## Screening crystals that contain tantalum for a chosen bulk modulus

This search covers 9 crystals that contain tantalum. The target is a bulk modulus of 179 GPa, within 5 GPa, and each candidate gets its own PET-MAD-S 1.6 run in UPET.

Earlier calculations provide the following values of volume per atom for the candidates.

```
candidate	structure	volume per atom (Å³)
Ta3NbC4	Pm-3m	11.1
TaNb2C3	Immm	11.3
TaNbMo2As4	P-1	17.1
TaAsP	Cm	17.0
TaMoN2	Pnnm	10.4
Ta4NbC5	R-3m	11.1
ZrTaSi2	Cmmm	17.0
TaNb7N8	Fmm2	10.9
HfTaSi2	Pmmm	16.5
```

Earlier results for crystals that contain tantalum show that a larger volume per atom mostly goes with a lower bulk modulus. This guides the choice.

The search begins with TaMoN2. The result is 278 GPa. Too high. Next is HfTaSi2, whose volume per atom is larger, at 16.5 Å³. The result is 139 GPa. The value is below the target. We move to a smaller volume per atom and try TaNb2C3 (11.3 Å³), which gives 230 GPa. Summary: no hit. Expected volume per atom: between 11.3 Å³ and 16.5 Å³, based on the results and the search rule. Untried candidates in that range: none. Closest result: HfTaSi2, with 139 GPa.